Picking a crystal by its longitudinal speed of sound from among crystals that contain scandium

My aim was a crystal with a longitudinal speed of sound of 7.6 km/s, within 0.2 km/s, chosen from 10 crystals that contain scandium. I calculated each candidate's longitudinal speed of sound in turn with PET-MAD-S 1.6 in UPET.

I started from earlier calculations, which provide the mean nearest-neighbour distance of every candidate, as listed below.

| candidate | structure | mean nearest-neighbour distance (Å) |
|---|---|---|
| Y3Sc4N7 | R-3m | 2.316 |
| LaSc2S4Cl | P4/mmm | 2.558 |
| ScInN2 | P4/mmm | 2.286 |
| ScIrSi3 | I4mm | 2.440 |
| LaSc2S4I | P4/mmm | 2.617 |
| ScF3 | ReO3 type | 2.015 |
| LaSc2S4Br | P4/mmm | 2.590 |
| YSc4AlN6 | P2/m | 2.206 |
| Sc4GaN5 | R-3m | 2.207 |
| Sc3GaP4 | Cm | 2.471 |

Earlier results for crystals that contain scandium show that those with a larger mean nearest-neighbour distance mostly have a lower longitudinal speed of sound, and I used this to guide my choice.

The first candidate is LaSc2S4Cl, and its longitudinal speed of sound comes out as 5.3 km/s. That is too low, so next comes a crystal with a smaller mean nearest-neighbour distance: ScInN2, with 2.286 Å. It gives 7.5 km/s. This is the crystal I was looking for, and the search ends after two runs.